**Which of the crystals of space group R3 has the wanted band gap: work so far**

Using GLLB-SC in GPAW 26.7.0, we calculate the band gap of 11 crystals of space group R3 one at a time until we find one at 5.7 eV, within 0.2 eV. We did not relax the structures with the same method. They had been relaxed with PBE before these calculations. For each candidate we already know the mean atomic mass, as shown below.

```
candidate   mean atomic mass (u)
Na2TiWO6                    37.4
ScAl2GaO6                   26.5
Li2HfWO6                    47.2
Na2TaNbO6                   41.6
NaLiNb2O6                   31.2
NaLiNbSbS6                  43.7
KLiTa2O6                    50.4
MgCdSiGeO6                  33.3
NaLiTaNbO6                  40.0
Zr3Sn3N8                    53.0
ZnCd5Se6                    91.8
```

For crystals of space group R3, previous results suggest that the mean atomic mass and the band gap tend to move in opposite directions: a higher mean atomic mass mostly means a smaller band gap. The search makes use of this. A first run for MgCdSiGeO6 yields 5.0 eV. Too low. We therefore moved to a lower mean atomic mass and took ScAl2GaO6, with 26.5 u. It yields 7.3 eV. A linear estimate from the two most recent results gives a mean atomic mass of about 31.2 u. The nearest remaining crystal is NaLiNb2O6, with 31.2 u, and it gives 5.6 eV. This is within the tolerance, so this crystal is the one sought.